**Selection by band gap from crystals that contain hafnium**

Among 10 crystals that contain hafnium, which one has a band gap of 0.98 eV to within 0.20 eV? I find out by calculating candidates one by one with WC, in SIESTA 5.4.2. The structures used here had been relaxed beforehand with PBE, not with the method of the calculations themselves.

Known beforehand is the mean atomic mass of each candidate. It is listed here.

| candidate | mean atomic mass (u) |
|---|---|
| Hf5C5O2 (C2/m) | 82 |
| Ba4Hf5PbO15 (P4/mmm) | 76 |
| BaCaHf2O6 (P4/mmm) | 63 |
| ZrHfO4 (P2_1/m) | 56 |
| BaNaHfBiO6 (F-43m) | 64 |
| Hf2SiN4 (I-42d) | 63 |
| Ba2HfSi2O8 (P4bm) | 49 |
| ZrHf3O8 (Pmm2) | 63 |
| Zr3Hf2O10 (R-3m) | 53 |
| Hf2TiN3 (C2/m) | 74 |

For crystals that contain hafnium, earlier results show that a smaller band gap mostly comes with a higher mean atomic mass. This guides my choice among the candidates.

Beginning with Ba2HfSi2O8, I get 4.46 eV. Too high. I therefore pick Hf2TiN3, whose mean atomic mass is higher at 74 u, and obtain 0.00 eV. That is too low, so I turn to a crystal with a lower mean atomic mass: BaNaHfBiO6, whose mean atomic mass is 64 u. It gives 0.95 eV. The search is complete after three runs, since this is the crystal sought.